Tuning the transverse strain of Mn2ZnNi4Ge (C2/m) by strain along [001] under uniaxial stress

We search for the strain along [001] under uniaxial stress that brings the transverse strain of Mn2ZnNi4Ge (C2/m) to -0.46 %, with a tolerance of 0.09 %. Each run uses MACE-MPA-0 in MACE 0.3.16. Only the settings -2.4, -1.2, +1.2 and +2.4 % are available for runs.

A first run at +2.4 % returns -0.84 %. It is known that a crystal that is stretched in one direction usually shrinks across it. The value so far is too low, so the next run uses +1.2 %, with a result of -0.43 %.

The result lies within the tolerance, and the target of -0.46 % is met after two runs. Between the runs, the value of -0.46 % itself is reached at roughly +1.29 %.